Finding a crystal of the right transverse speed of sound among crystals of three elements

Which of the 8 crystals of three elements has a transverse speed of sound of 3.86 km/s, within 0.08 km/s? We calculate the transverse speed of sound of one candidate after another with r2SCAN in VASP. We begin from the volumes per atom obtained in earlier calculations, shown for each candidate in the table that follows.

```
candidate                  volume per atom (Å³)
ScIn5N6 (P31m)                            15.44
CsPbI3 (P4/mbm)                           49.49
AlInP2 (P-4m2)                            22.91
BaFeO3 (cubic perovskite)                 12.24
LaGaO3 (cubic perovskite)                 11.70
RbBrO3 (R3m)                              17.89
Ga3SbAs2 (P3m1)                           24.78
HfCr3N4 (Pm-3m)                            9.89
```

Within crystals of three elements, those with a larger volume per atom have in earlier results mostly shown a lower transverse speed of sound, so the volume per atom serves as a guide when choosing among the candidates.

Beginning with ScIn5N6, we find a transverse speed of sound of 2.92 km/s.

As this falls short, the next choice is HfCr3N4, whose volume per atom of 9.89 Å³ is smaller, and its result is 4.76 km/s.

On a straight line through the last two points, the target corresponds to a volume per atom of about 12.60 Å³. We therefore take BaFeO3, whose volume per atom of 12.24 Å³ is the closest left, and obtain 3.85 km/s.

The search is thus finished after three runs, since this crystal is the one we set out to find.